**Finding a set effective electron mass among crystals that contain selenium**

Task: among 11 crystals that contain selenium, find one with an effective electron mass of 0.216 mₑ, within 0.004 mₑ. Method: HSE06. Program: the unnamed code. One candidate per run.

Table: band gap for each candidate, from earlier calculations.

```
candidate      structure  band gap (eV)
Zn2TeSe            P-4m2           1.98
ZnCd2HgSe4            Cm           1.13
GaAg2BSe2S2           C2           2.31
In2Cu2SeS3            C2           1.18
Cu2HgSiTeSeS2         Cm           1.18
ScZnAsSe             R3m           2.30
Zn5Te2Se3            R3m           1.47
Zn3Hg2SeS4         I-4m2           1.25
Mg2Zn3SeS4         I-4m2           3.48
ZnHgSe2               Cm           0.90
Cd2SeO             P-4m2           0.84
```

Earlier data on crystals that contain selenium: band gap and effective electron mass mostly rise together. So a larger band gap points to a larger effective electron mass. This guides the selection.

First candidate: Zn5Te2Se3. Its effective electron mass comes out at 0.131 mₑ.

Too low. So the next candidate has a larger band gap. This is Mg2Zn3SeS4, at 3.48 eV. Result: 0.214 mₑ.

The result is within the tolerance. This crystal is the answer. The search took two runs.